## The biaxial strain in its plane at which Mo2Te3S (single layer) reaches a target maximum zone-centre phonon frequency without LO shift

At which biaxial strain in its plane does the maximum zone-centre phonon frequency without LO shift of Mo2Te3S (single layer) come to 375.45 cm⁻¹, within 1.00 cm⁻¹? We determine this with r2SCAN in the unnamed code. The available settings are 0, +1.2, +2.4 and +4.8 %, and no others.

Our first run uses +2.4 % and returns 364.96 cm⁻¹.

This lies below the target, and a single run does not show which way to go, so we make a second run at +1.2 %, which gives 370.23 cm⁻¹.

A straight line through the last two runs reaches the target at about 0.0 %. The nearest available setting is 0 %, and it gives 375.28 cm⁻¹.

This lies within the tolerance of the target, so the search ends.